Using GPAW 26.7.0 at the r2SCAN+D3(BJ) level, I search 15 point defects in crystals that contain zirconium for a change in volume per atom of 1.46 %, with a tolerance of 0.10 %, calculating one candidate at a time. I start from the distance to the site's neighbours values of the candidates, known from earlier calculations and collected in the following table.

| candidate | crystal structure | defect | mean distance to neighbours (Å) |
|---|---|---|---|
| ZrCl3 | P6_3/mcm | 25% Hf | 2.51 |
| ZrMoS4 | P-6m2 | Br-doped, cell of 24 atoms | 2.64 |
| ZrSnSeS3 | P3m1 | Cl-doped, cell of 24 atoms | 2.76 |
| ZrSnSe4 | P-3m1 | Ga-doped, cell of 24 atoms | 2.62 |
| ZrHfTe2Se2 | P-3m1 | In-doped, cell of 24 atoms | 2.94 |
| ZrHfS4 | P-3m1 | Se-doped, cell of 24 atoms | 2.66 |
| ZrHf2SeS5 | P3m1 | I-doped, cell of 36 atoms | 2.93 |
| ZrO2 | CdI2 type | 16.7% N | 2.19 |
| ZrSn3Se8 | P-3m1 | 6.25% I | 3.05 |
| ZrHf4S10 | C2/m | 10% As | 2.71 |
| ZrHfTa2Te8 | P2/m | Nb-doped, cell of 24 atoms | 2.82 |
| ZrHfSe2S2 | P-3m1 | Bi-doped, cell of 24 atoms | 2.71 |
| ZrTiSeS3 | P3m1 | I-doped, cell of 24 atoms | 2.84 |
| ZrTiPt2Te8 | P2/m | 12.5% Bi | 2.77 |
| ZrPtTeSe3 | P3m1 | Bi-doped, cell of 24 atoms | 2.73 |

In earlier results for point defects in crystals that contain zirconium, candidates with a larger distance to the site's neighbours mostly showed a larger change in volume per atom. I choose the next candidate accordingly.

I begin with ZrO2 with 16.7% N and find a change in volume per atom of 0.58 %. Since the value is too low, the next candidate should have a larger distance to the site's neighbours. I take ZrCl3 with 25% Hf (2.51 Å), which yields -0.31 %. Contrary to the rule of thumb, ZrCl3 with 25% Hf lies further from the target, which shows that the distance to the site's neighbours alone does not decide the outcome. Since the value is too low, the next candidate should have a larger distance to the site's neighbours. I take Cl-doped ZrSnSeS3 (2.76 Å), which yields 0.82 %. Following a straight line through the last two results, the target should lie near a distance to the site's neighbours of 2.90 Å. The closest remaining candidate, I-doped ZrHf2SeS5 at 2.93 Å, gives 0.93 %. With the result below the target, I move to ZrSn3Se8 with 6.25% I, whose distance to the site's neighbours of 3.05 Å is larger. The calculation gives 3.59 %. A linear estimate from the last two points gives a distance to the site's neighbours of about 2.95 Å. I therefore calculate In-doped ZrHfTe2Se2, with 2.94 Å the closest remaining, and get 1.52 %. This crystal matches the target of 1.46 % within the tolerance, so it is the one I was looking for. The search took six runs.